Calculations with PBEsol, carried out in GPAW, are used to find the strain along [0001] under uniaxial stress at which Co3NiSiPb (P3m1) has a volume per atom of 12.720 Å³, to within 0.005 Å³. At settings other than -1.5, -1, -0.5 and 0 %, no runs could be done.

At 0 %, the first calculation yields 12.787 Å³.

The current result is too high, and stretching a crystal usually gives it more volume. This fixes the side on which the next setting is chosen. At -1 % the calculation gives 12.723 Å³.

With this value the tolerance is met, and the search is complete.